We are looking for a crystal among 12 crystals that contain germanium whose elastic constant C11 is 337.37 GPa, give or take 10.00 GPa. Each candidate is calculated separately with MACE-MPA-0 in MACE. The table below lists the formation energy of each candidate, taken from earlier calculations.

```
candidate,structure,formation energy (eV/atom)
GeSnPb2,P-4m2,0.231
Co5Si3Ge2,P4/mmm,-0.276
ZrNb2GeO8,I-42m,-2.608
Mn2Co2SiGe,P-6m2,-0.331
Ru4Si3Ge,R3,-0.559
Ni4Si3Ge,R3,-0.379
Fe3MoGe4,R3,-0.068
TiVGe2,P4/mmm,-0.208
Ge4Pb,I-4m2,0.142
Al3Ge2,P4/mbm,0.164
Mg4SiGeO8,I-4,-2.684
Ru2Ge3,I4/mmm,-0.083
```

Earlier results for crystals that contain germanium show that those with a higher formation energy mostly have a lower elastic constant C11. We use this to guide the choice.

1. For Ru2Ge3, the first crystal we try, the result is 132.61 GPa.
2. The value is below the target, so we go to a lower formation energy. ZrNb2GeO8, with −2.608 eV/atom, gives 358.39 GPa.
3. To bring the result down, we choose Ru4Si3Ge, whose formation energy of −0.559 eV/atom is higher. Its result is 341.85 GPa.

Its value is close enough to 337.37 GPa, which makes it the crystal we wanted. The search took three runs.